Search over pressure for a target density in ZnSe (rock salt)

We search for the pressure at which the density of ZnSe (rock salt) reaches 6.52 g/cm³ within 0.03 g/cm³, computing each run with PET-MAD-S 1.6 in UPET. We restrict the calculations to the settings 0, 2, 4 and 8 GPa, since the setup admits no others.

We begin with a run at 0 GPa. It gives 6.38 g/cm³. The current value is too low. Since pressure raises the density, the search moves to 4 GPa, which gives 6.69 g/cm³. A straight line through the two latest runs points to about 1.8 GPa. The closest available setting, 2 GPa, returns 6.54 g/cm³. That meets the tolerance, so no further run is needed.